**What pressure brings the lattice parameter b of LiInCuS3 (Imm2) to a target value**

The question is at which pressure the lattice parameter b of LiInCuS3 (Imm2) reaches 4.383 Å, within 0.003 Å. I answered it with calculations using PET-OMAD-S in UPET. Runs were only possible at 0, 1.5, 3, 4.5 and 6 GPa, so the answer is limited to those points.

First try: 0 GPa, which gives 4.422 Å.

The value so far is too high. Since pressure usually shortens the lattice parameters, the next setting to try is 1.5 GPa, which gave 4.400 Å.

Based on a straight line through the previous two runs, about 2.7 GPa should do it. Running at 3 GPa, the nearest option, gives 4.382 Å.

With that, the target is met within tolerance and no further runs are needed.